This section follows a search for the share of Pd replaced by Ag at which the lattice parameter c of FePd (R-3m) equals 13.1243 Å within 0.0060 Å, using MACE-MPA-0 in MACE 0.3.16. We cannot choose the setting freely, because runs are possible only at 0, 6.25, 12.5 and 25 %.

At 25 %, the starting point, the result is 13.1994 Å. Since the first run, made at the end of the range, gave a value that was too high, every setting that could lower it lies on the same side. We take 12.5 % next and find 13.1420 Å.

From a straight line through the two latest points, the target should lie near 8.6 %. The closest setting available, 6.25 %, yields 13.1128 Å. The search therefore ends without a setting that reaches the target within the tolerance. The results for 6.25 % and 12.5 %, which sit next to each other in the range, bracket the target of 13.1243 Å, but both lie outside the tolerance. The best we can report is 6.25 %, with 13.1128 Å, and a linear interpolation places the target at roughly 8.7 %.